# A target transverse speed of sound among crystals that contain nickel

The task is to find, among 11 crystals that contain nickel, one with a transverse speed of sound of 1.4 km/s, give or take 0.1 km/s. Each candidate is calculated in turn with PET-OMat-S in UPET. The following table lists the known mean atomic mass of each candidate:

```
candidate             mean atomic mass (u)
AlNi2SbO6 (R3)                          36
Ni2Cu3PtIr3 (P31m)                     120
NiPtIr2Ge4 (Pm)                        116
Fe4Co2NiPt (C2/m)                       74
YNiBi (half-Heusler)                   119
Co2Ni3Cu2 (Cm)                          60
NiRu2 (P-62m)                           87
NiAu4 (Im-3m)                          169
In2Ni3Cu3 (Pmm2)                        75
NiPdTeSe (P3m1)                         93
CoNiW2Si8 (P2/m)                        59
```

Past calculations on crystals that contain nickel point to a trend. A higher mean atomic mass mostly comes with a lower transverse speed of sound. This guides the choice of candidates. Starting with Co2Ni3Cu2, we get 3.0 km/s. That is too high, so the next candidate should have a higher mean atomic mass. The choice is Ni2Cu3PtIr3, whose mean atomic mass is 120 u. It gives 2.5 km/s. The result is too high. The next pick is NiAu4, with a higher mean atomic mass of 169 u. It returns 1.4 km/s. That makes this crystal the answer. It took three runs to find it.